Search over isotropic strain for a target band gap of MgTe (zinc blende)

For MgTe (zinc blende), the isotropic strain is sought at which the band gap equals 2.59 eV to within 0.03 eV. The runs were made in the unnamed plane-wave code with PBE. Runs are possible at -3, -2.5, -2, -1.5, -1, -0.5, 0, +0.5, +1, +1.5, +2 and +3 % and at no other settings.

A first run was made at +1 %, giving 2.20 eV. The result is too low. Since one run does not show which way to go, a second run was made at +3 %, giving 1.96 eV.

Since the last step moved away from the target, a run on the other side, at 0 %, was made and gave 2.33 eV. According to a straight line through the last two points, the target lies at about −2.11 %. A run at the nearest setting, −2 %, yielded 2.60 eV. The tolerance is met, so the search is ended here.